This search goes through 12 crystals with the rock-salt structure one at a time, calculating the volume per atom with SevenNet-0 in SevenNet, until one reaches 13.36 Å³ within 0.60 Å³. Known values of mean atomic mass for all candidates:

```
candidate  mean atomic mass (u)
AgCl                       71.7
SnO                        67.4
TiSi                       38.0
CdS                        72.2
NiS                        45.4
SnTe                      123.2
NaCl                       29.2
CoSi                       43.5
SnS                        75.4
GaSb                       95.7
ZrN                        52.6
SnSe                       98.8
```

The choice is steered by earlier results for crystals with the rock-salt structure, in which mean atomic mass and volume per atom mostly rise together, a higher mean atomic mass going with a larger volume per atom.

A first run on GaSb returns a volume per atom of 24.32 Å³. That is too high, so a crystal with a lower mean atomic mass is next: NiS, whose mean atomic mass is 45.4 u. It gives 13.31 Å³. This is the crystal we were looking for, so the search stops here.